**The band gap of Ca3WO6 (R-3) as a function of biaxial strain in the (0001) plane**

At which biaxial strain in the (0001) plane the band gap of Ca3WO6 (R-3) reaches 3.36 eV, within 0.01 eV, is determined below by a series of PBEsol calculations in Quantum ESPRESSO 7.5. The available runs are restricted to the settings -2, -1, 0, +1 and +2 %.

Starting at 0 %, the calculation returns 3.40 eV. The result lies above the target. To establish the direction, a second calculation is carried out at -1 %, which yields 3.43 eV.

From the last two runs, a linear estimate puts the target at approximately +1.3 %. The next run is therefore at +1 %, the nearest setting available, and gives 3.36 eV. The value is within the tolerance of the target, so the search stops here, after three runs in total.